The task: among 14 crystals that contain molybdenum, find one whose volume per atom is 15.2 Å³, within 0.2 Å³. We run PBEsol in the unnamed code for one crystal at a time.

We do not need to calculate the mean atomic mass. It is known for all candidates:

| candidate | mean atomic mass (u) |
|---|---|
| Ti2NiMo (P4/mmm) | 63 |
| TiMo3N2 (Imm2) | 61 |
| PdMoSi2 (P2_1) | 65 |
| Mo3Sn (Pm-3n) | 102 |
| WMo3O12 (P4) | 41 |
| RhIrWMo (Pmmm) | 144 |
| TiCo2Mo (Cmmm) | 65 |
| VMo2N3 (Cmc2_1) | 47 |
| Ga3Mo2 (P4/m) | 80 |
| TaWMoP3 (P3m1) | 92 |
| NbVMo2 (F-43m) | 84 |
| WMo2Si6 (C222) | 60 |
| TiMo2 (I4/mmm) | 80 |
| W2MoS9 (Cmmm) | 63 |

Earlier results for crystals that contain molybdenum show that those with a higher mean atomic mass mostly have a larger volume per atom. We use this to guide the choice.

1. First candidate: TiCo2Mo. Its volume per atom is 12.5 Å³.
2. That is too low. So next we pick a crystal with a higher mean atomic mass: NbVMo2, at 84 u. It gives 15.2 Å³.

So the search ends here, after two runs. This is the crystal we wanted.